The question here is at which pressure the density of Nb6PbS16 (Amm2) reaches 4.072 g/cm³, to within 0.010 g/cm³. We answer it with r2SCAN calculations in the unnamed code. Runs were not possible at arbitrary settings. We could use 0, 1, 2 and 4 GPa and no others.

Our first calculation is at 0 GPa. The result is 3.999 g/cm³.

The result so far is too low. Since pressure raises the density, the next setting should lie on the side that corrects this, so we ran 1 GPa, which gave 4.076 g/cm³.

The result at 1 GPa, 4.076 g/cm³, is within the tolerance, so we stop here.